Search for the biaxial strain in its plane that yields a target mean nearest-neighbour distance in Ti2Te3S (single layer)

The biaxial strain in its plane required for the mean nearest-neighbour distance of Ti2Te3S (single layer) to reach 2.571 Å, within a tolerance of 0.002 Å, is located by a series of PBEsol runs in VASP 6.6.1. Calculations were restricted to -3, -1.5, 0, +1.5 and +3 %.

At -3 %, a value of 2.554 Å is obtained.
0 % was tried next, because the value so far was too low and stretching a crystal usually moves its atoms apart. It gave 2.572 Å.
The target of 2.571 Å is thus met within the tolerance, and no further runs were required.